Which strain along [010] under uniaxial stress gives Sc2GaInO6 (Cm) a minimum direct gap of 3.30 eV? A deviation of up to 0.01 eV is accepted. The minimum direct gap is calculated with PBE in the unnamed code. Calculations can be done for -1.5, -0.75, 0, +0.75 and +1.5 % and for no other setting.

Start at 0 %. This gives 3.17 eV. The result lies below the target. Which way to move is not yet clear, so a second run follows at -1.5 %. It gives 3.36 eV.

By a linear estimate, the target lies at about -1.03 %. The closest available setting is -0.75 %, and it gives 3.30 eV. That is within the tolerance, so no further run is needed. Total: three runs.

All runs described above appear below, in order.

| strain (%) | minimum direct gap (eV) |
|---|---|
| 0 | 3.17 |
| -1.5 | 3.36 |
| -0.75 | 3.30 |